Question: which of 8 crystals that contain germanium reaches a minimum direct gap of 0.34 eV, within 0.04 eV? I compute candidates one by one using rev-vdW-DF2 in Quantum ESPRESSO 7.5. For each candidate, the formation energy is already known from earlier calculations:

| candidate | formation energy (eV/atom) |
|---|---|
| GeSnPb2S4 (Pm) | -0.5517 |
| GePbI2Br2 (R-3m) | -0.8359 |
| GeBiSbTe4 (Pm) | -0.1366 |
| GeBi2Sb2Te7 (P3m1) | -0.1632 |
| GeF2 (P2_12_12_1) | -2.1468 |
| GeSe2 (Fdd2) | -0.2034 |
| GePSe3 (C2/m) | -0.1427 |
| GeSnTeS (R3m) | -0.3213 |

Within crystals that contain germanium, earlier results link a higher formation energy to a smaller minimum direct gap in most cases. I let this steer the search.

1. The first candidate is GeSe2, and its minimum direct gap comes out as 1.34 eV.
2. Too high. I pick GeBiSbTe4, with a higher formation energy of -0.1366 eV/atom, and get 0.33 eV.

This is the crystal I was looking for, so the search ends here.